### What share of P replaced by Sb gives GaBP2 (P-4m2) the wanted density

I want the share of P replaced by Sb at which GaBP2 (P-4m2) has a density of 4.99 g/cm³, to within 0.10 g/cm³. The runs are PBE calculations in VASP. The settings available to me are 0, 25, 50, 75 and 100 %, and no others.

Starting point: 0 %, giving 3.72 g/cm³. My first run was at one end of the range of settings, and its value came out too low. That leaves only settings on one side, so I ran 25 % next. It gives 4.44 g/cm³. A straight line through the last two runs reaches the target at about 44 %. The nearest available setting is 50 %, which gives 5.01 g/cm³. That is within the tolerance. At 50 % the value is 5.01 g/cm³, reached after three runs.